Which of these 12 crystals that contain sulfur has a transverse speed of sound of 1.513 km/s, within 0.040 km/s? Each candidate is calculated in turn, with Stillinger-Weber in LAMMPS. Earlier calculations give the volume per atom of each candidate:

| candidate | structure | volume per atom (Å³) |
|---|---|---|
| ZnCdHgS3 | Cm | 23.1 |
| Zn3Te2S | I-4m2 | 25.5 |
| Cd2HgTeS2 | P3m1 | 27.5 |
| Zn3CdSe3S | R3m | 23.2 |
| Zn2HgS3 | P3m1 | 21.5 |
| Hg6TeSe3S2 | C2 | 27.9 |
| Hg4TeSe2S | P-42m | 28.6 |
| ZnHg3TeSe2S | Amm2 | 27.0 |
| Cd2Hg2TeSeS2 | Amm2 | 27.7 |
| Zn5CdSe3S3 | Cm | 22.2 |
| Zn6TeS5 | P31m | 21.3 |
| Hg5SeS4 | R3m | 25.7 |

For crystals that contain sulfur, a larger volume per atom mostly goes with a lower transverse speed of sound. We use this to pick the next candidate.

For Zn5CdSe3S3, the first candidate, the calculation gives 2.706 km/s.

Since the result is too high, the next candidate has a larger volume per atom. This is Hg4TeSe2S, with 28.6 Å³. Its result: 1.506 km/s.

That is close enough to 1.513 km/s. This crystal is the answer.